We search 9 crystals with the cubic Laves structure for a Debye temperature of 265 K, within 6 K, using PET-OMat-S calculations in UPET, one candidate after another. The mean atomic mass of each candidate is already known and is listed below:

| candidate | mean atomic mass (u) |
|---|---|
| CaGa2 | 59.8 |
| HfFe2 | 96.7 |
| HfCo2 | 98.8 |
| ZrZn2 | 74.0 |
| CaAl2 | 31.3 |
| Co2W | 100.6 |
| TaNb2 | 122.3 |
| ZrCd2 | 105.3 |
| SrAl2 | 47.2 |

To pick the next candidate, we use a trend seen in earlier results for crystals with the cubic Laves structure: a higher mean atomic mass mostly comes with a lower Debye temperature. The search begins with ZrZn2, whose Debye temperature is 356 K. That is too high, so the next candidate should have a higher mean atomic mass: Co2W, with 100.6 u. It gives 425 K. Moving to Co2W took the value away from the target. Since mean atomic mass does not tell the whole story, the search continues. With the value above the target, TaNb2 is chosen for its higher mean atomic mass of 122.3 u. It yields 231 K. The result is too low, so the search moves to a lower mean atomic mass. For ZrCd2, with 105.3 u, the value is 266 K. This crystal matches the target of 265 K within the tolerance, so it is the one we were looking for.